The aim here is to find the pressure at which BaClF (P4/nmm) has a density of 4.846 g/cm³, within 0.030 g/cm³, using PET-OMAD-S calculations in UPET. The permitted settings are fixed at 0, 1.5, 3 and 6 GPa, and no other values can be requested.

The search begins with a run at 0 GPa. The result is 4.679 g/cm³. Because pressure raises the density and the current value is too low, the workflow selects 3 GPa as the next setting. It returns 4.957 g/cm³. Drawing a straight line through the two most recent points suggests about 1.8 GPa. The closest setting that can be used is 1.5 GPa, yielding 4.828 g/cm³. That is within the tolerance of the target value, and no further runs are needed.

A complete list of the runs, in chronological order, is given below.

| pressure (GPa) | density (g/cm³) |
|---|---|
| 0 | 4.679 |
| 3 | 4.957 |
| 1.5 | 4.828 |